We want the strain along [11-20] under uniaxial stress at which GaSe (P-6m2) has a density of 4.976 g/cm³, give or take 0.004 g/cm³. The runs below use PBE+D3(BJ) in GPAW. The settings available are -1.2, 0, +1.2 and +2.4 %. No other values can be run.

I started at 0 %, which gives 5.031 g/cm³. At this point the result is too high. The physics helps here: stretching a crystal usually lowers its density. So +2.4 % is the sensible next step, and it returns 4.974 g/cm³. That meets the target within the tolerance, and the search ends here. Between the runs, 4.976 g/cm³ itself would be hit at around +2.32 %.